**On the pressure at which ScNbO4 (P-4m2) attains a set lattice parameter a**

The pressure is to be found at which ScNbO4 (P-4m2) has a lattice parameter a of 3.529 Å, within 0.005 Å. Calculations are done with PET-OMat-S in UPET 0.3.1. Calculations are possible at 0, 5, 10 and 20 GPa and at no other setting.

A first run at 0 GPa gives 3.538 Å. So far the result is too high. It is known that pressure usually shortens the lattice parameters. The next setting was therefore 5 GPa, which gave 3.515 Å. The search ends without a match. Between 0 GPa and 5 GPa, which are adjacent settings, the target of 3.529 Å is crossed, but neither result is within the tolerance. Closest: 0 GPa, giving 3.538 Å. By linear interpolation, the target would be reached at about 2.0 GPa.